**The minimum optical phonon frequency of Li2SiO3 (Cmc2_1) as a function of biaxial strain in the (100) plane**

The target is a minimum optical phonon frequency of 215.3 cm⁻¹ for Li2SiO3 (Cmc2_1), within 0.4 cm⁻¹. We calculate with LDA in VASP 6.6.1 to locate the biaxial strain in the (100) plane that gives it. Runs are available at -2.4, -1.6, -0.8 and 0 % and at no other setting.

The first run, at 0 %, gives 206.9 cm⁻¹.
Because the first run sits at an extreme setting and falls short of the target, every remaining candidate lies on one side of it. The next run uses -1.6 % and yields 212.2 cm⁻¹.
From the last two runs, a linear estimate puts the target at about -2.54 %. The run at -2.4 %, the nearest available setting, returns 215.1 cm⁻¹.
The result lies within the tolerance, which ends the search after three runs.